## Finding the biaxial strain in the (111) plane that gives MgO (rock salt) a target phonon-limited electron mobility at 300 K normal to the strained plane

At what biaxial strain in the (111) plane does the phonon-limited electron mobility at 300 K normal to the strained plane of MgO (rock salt) come to 310.25 cm²/(V s), within 4.00 cm²/(V s)? To find out, we ran PBEsol calculations in Quantum ESPRESSO at several settings. Mobilities combine HSE06 bands (VASP) with GGA electron–phonon couplings (Quantum ESPRESSO). Only the settings -3.6, -2.4, -1.2 and 0 % are available for runs, so the search is limited to these.

The search begins at 0 %, where the value is 296.20 cm²/(V s). Since the extreme setting we began with gave a value that was too low, the search could only proceed in one direction. Running -2.4 % next gave 341.57 cm²/(V s). The linear estimate from the last two runs is about -0.7 %. The closest setting we can use is -1.2 %, which yields 312.87 cm²/(V s). The result is within the tolerance, which completes the search after three runs.